This search goes through 10 crystals that contain hafnium to find one with a density of states near the Fermi level of 0.41 states/eV per atom within 0.01 states/eV per atom. Candidates are calculated one by one using PBE in VASP. Each candidate comes with a known mean atomic mass, listed below.

```json
[
  {"candidate": "Zr2HfCrN4 (P4mm)", "mean atomic mass (u)": 58.6},
  {"candidate": "Hf2BC (R-3m)", "mean atomic mass (u)": 95.0},
  {"candidate": "ZrHfCO (P4/mmm)", "mean atomic mass (u)": 74.4},
  {"candidate": "HfAlCu2 (P4mm)", "mean atomic mass (u)": 83.1},
  {"candidate": "ZrHfSi4 (F222)", "mean atomic mass (u)": 63.7},
  {"candidate": "Hf2TiMoN4 (P4mm)", "mean atomic mass (u)": 69.6},
  {"candidate": "HfTi2WC4 (C2/m)", "mean atomic mass (u)": 63.3},
  {"candidate": "Zr2HfTi2N5 (C2/m)", "mean atomic mass (u)": 52.7},
  {"candidate": "HfTaNb2N4 (P4mm)", "mean atomic mass (u)": 75.2},
  {"candidate": "HfNiIrSi2 (I-4m2)", "mean atomic mass (u)": 97.1}
]
```

We can use a trend from earlier results here. For crystals that contain hafnium, those with a higher mean atomic mass mostly also have a higher density of states near the Fermi level. The search begins with ZrHfSi4. Its density of states near the Fermi level is 0.32 states/eV per atom. Since the result is too low, the next candidate should have a higher mean atomic mass. We take HfAlCu2 (83.1 u) and get 0.51 states/eV per atom. From a straight line through the last two results, the target should sit at a mean atomic mass of about 72.9 u. ZrHfCO, with 74.4 u, is the nearest remaining candidate and gives 0.36 states/eV per atom. A straight line through the last two results puts the target at a mean atomic mass of about 77.3 u. Among the remaining candidates, HfTaNb2N4 comes nearest (75.2 u), and it gives 0.40 states/eV per atom. This is the one we were looking for, found after four runs.